At which biaxial strain in the (010) plane does the maximum zone-centre phonon frequency without LO shift of Ag2PdO2 (Immm) come to 506.42 cm⁻¹, give or take 1.00 cm⁻¹? We answer this with PET-MAD-S 1.6 runs in UPET 0.3.1. The available settings are limited to -2, -1, 0, +1 and +2 %, and the answer must be sought among these.

The first run, at 0 %, gives 501.43 cm⁻¹. That is too low, and one run doesn't show which way to go, so we tried +1 % next. It gives 497.32 cm⁻¹. From a straight line through the two latest results, the target should be near -1.2 %. At -1 %, the closest option, the result is 506.54 cm⁻¹. That matches 506.42 cm⁻¹ within the tolerance. Search finished.